## Steering the density of HfO2 (P4_2/nmc) with the pressure

The goal is to find the pressure at which the density of HfO2 (P4_2/nmc) comes to 11.006 g/cm³, give or take 0.020 g/cm³. The tool for this is LDA, run in the unnamed plane-wave code. The calculations could be run only at 0, 2, 4 and 8 GPa.

The search begins at 0 GPa, which gives 10.945 g/cm³.

A known effect guides the next step: pressure raises the density. The value so far is too low. So the search moves to 2 GPa. That run gives 11.043 g/cm³.

The two neighbouring settings 0 GPa and 2 GPa enclose the target of 11.006 g/cm³. Yet neither result lands within the tolerance. There is no setting in between to try. The best available is 2 GPa, at 11.043 g/cm³. A linear estimate places the target near 1.2 GPa.